This section determines the pressure at which InBr (Cmcm) has a minimum direct gap of 2.564 eV, within 0.040 eV, using TASK in GPAW 26.7.0. Before these calculations, all structures had been relaxed with r2SCAN. At present, runs can be set up at 0, 1.5, 3 and 4.5 GPa only.

The first run, at 3 GPa, gives 1.907 eV. This is below the target, and one run does not show which way to go, so a second run is made at 0 GPa. It gives 2.542 eV. This lies within the tolerance, and the search ends here.